**Screening crystals of space group I-4 for a chosen elastic constant C33**

Target: an elastic constant C33 of 300 GPa (tolerance 10 GPa) among 13 crystals of space group I-4. I run MACE-MPA-0 in MACE on one candidate after another. From earlier calculations I already have the formation energy of each candidate:

| candidate | formation energy (eV/atom) |
|---|---|
| Tl2CuAgS4 | −0.19 |
| Ga5Sb4As | −0.19 |
| Be2GeSnBi4 | 0.23 |
| ScAl2InN4 | −1.08 |
| ZnCdSn2Sb4 | −0.04 |
| AlGaAg2S4 | −0.65 |
| SiGeSn2O8 | −1.94 |
| Si4SnC5 | −0.03 |
| Be2GeSnAs4 | −0.17 |
| Be2GeSnSb4 | 0.04 |
| Zn2AlPN4 | −0.70 |
| ZrHfGe2O8 | −2.73 |
| LiAgB2O4 | −1.93 |

I go by a trend from earlier results for crystals of space group I-4: the ones with a higher formation energy mostly have a lower elastic constant C33.

I begin with Be2GeSnBi4 and get 59 GPa. Since the value is too low, I pick SiGeSn2O8, whose formation energy is lower at −1.94 eV/atom. Result: 197 GPa. That is below the target. I move to a lower formation energy and take ZrHfGe2O8 (−2.73 eV/atom), which gives 297 GPa. This is the crystal sought. Search finished after three runs.